Task: find the biaxial strain in the (001) plane at which the density of BaMoO4 (I4_1/a) reaches 5.176 g/cm³, within 0.010 g/cm³. Each run calculates the density with PBEsol in VASP. Each run must use one of the following settings: -3, -1.5, 0, +1.5 and +3 %.

The search starts at 0 % with a result of 5.037 g/cm³.
So far the value is too low. Given that stretching a crystal usually lowers its density, −3 % is run next and produces 5.178 g/cm³.
That is close enough to 5.176 g/cm³, and no further runs are made.
By interpolation, the setting for exactly 5.176 g/cm³ is about −2.96 %.